This search covers 10 films with (100) faces that contain oxygen. The target is an ionisation energy of 6.29 eV, with a tolerance of 0.20 eV, and I calculate the candidates singly with PBE in GPAW 26.7.0. Before choosing, I collected the mean nearest-neighbour distance of each candidate from earlier calculations, as shown in the following table.

```
candidate,crystal structure,film,mean nearest-neighbour distance (Å)
HfGeO4(100),Cmmm,13.1 Å,1.93
TiO2(100),rutile,7.0 Å,1.88
Zn3SO2(100),Imm2,3.5 Å,1.95
HfO2(100),P4_2/mnm,12.1 Å,2.04
ZrO2(100),–,"9 Å, Zr at the surface",2.06
SiGeO4(100),Cmmm,6.1 Å,1.76
CaPbO2(100),Pmma,7.4 Å,2.28
PbSbBrO2(100),I4mm,7.9 Å,2.33
CsNa2BO3(100),Pmmn,11.7 Å,1.88
ZrHfO4(100),Cmmm,10.3 Å,2.03
```

I used a trend from earlier results for films with (100) faces that contain oxygen. Those with a larger mean nearest-neighbour distance mostly have a lower ionisation energy. The first calculation, for SiGeO4(100), gives 8.16 eV. The value is above the target. I therefore chose Zn3SO2(100), with its larger mean nearest-neighbour distance of 1.95 Å, and got 6.22 eV. This is the crystal I was looking for, so the search ends after two runs.